For CdI2 (single layer), where does the band gap hit 2.522 eV, to within 0.008 eV, as we vary the biaxial strain in its plane? We find out with PBEsol in GPAW 26.7.0. Now, runs can be done at 0, +1, +2 and +3 %, but not at any other setting.

Our opening run at 0 % yields 2.451 eV. An extreme setting was tried first, and its value is too low. The search therefore moves to the remaining side, starting with +1 %, which yields 2.498 eV. That moved the right way but not far enough, so we go further, to +2 %, and get 2.538 eV. The target of 2.522 eV lies between the results for the neighbouring settings +1 % and +2 %, and since there is nothing available between them and neither result is within the tolerance, no setting meets the target. The closest is +2 %, with 2.538 eV. A straight line between the two would hit the target at about +1.6 %.

Below, the runs we just went through are gathered into a single table, kept in the order they were done.

```
strain (%),band gap (eV)
0,2.451
1,2.498
2,2.538
```